Which biaxial strain in the (10-10) plane gives AlBN2 (P3m1) an in-plane stress of 12.91 GPa within 1.00 GPa? Calculations with AM05 in SIESTA answer this. Runs are restricted to -2.4, -1.2, +1.2 and +2.4 %, with no intermediate settings possible.

The search begins at −1.2 %, with a result of −7.13 GPa.

The search moves to +2.4 %, because the value is too low and more stretching needs more tensile stress. The result there is 12.81 GPa. With the result this close to 12.91 GPa, within the tolerance, no further runs are needed. The search took two runs.